The biaxial strain in the (001) plane giving CoNi2Si6 (Immm) a mean nearest-neighbour distance of 2.3120 Å (within 0.0008 Å) is sought. Each run uses PBEsol in VASP. Runs are available only at -0.75, 0, +0.75 and +1.5 %.

Start at 0 %. Result: 2.3026 Å. +0.75 % was chosen next because stretching a crystal usually moves its atoms apart and the value so far is too low. It gives 2.3069 Å. From a linear fit to the last two runs, target near +1.64 %. Closest setting +1.5 % gives 2.3115 Å. That meets the tolerance. No further runs needed.